A target volume per atom of 11.50 Å³, with a tolerance of 0.01 Å³, is set for Sc4GaIn2N7 (I4mm). The required strain along [001] under uniaxial stress is located by calculations with PBEsol in VASP. Runs are possible only at the following settings: 0, +0.8, +1.6 and +2.4 %.

At 0 %, a value of 11.41 Å³ is obtained in the first run. Because stretching a crystal usually gives it more volume, and the value so far is too low, the search was moved to +0.8 %. A value of 11.45 Å³ was found. A straight-line estimate through the last two points gives about +1.80 %. The nearest available setting is +1.6 %, and it yields 11.50 Å³. The tolerance is met, and the search is concluded after three runs.